In this part I wanted to find out at which pressure the volume per atom of Al4Te2SeS (P3m1) reaches 25.7 Å³, within 0.1 Å³. To answer this I ran calculations with PET-OMat-S+D3(BJ) in UPET. Only 0, 0.5, 1 and 2 GPa could be used as settings in my runs.

At 0 GPa, where I began, the value came out as 26.5 Å³.

The value so far was too high. Since pressure lowers the volume per atom, I moved to 1 GPa, which gave 25.7 Å³. Because this result is within the tolerance of the target, I did not need any further runs.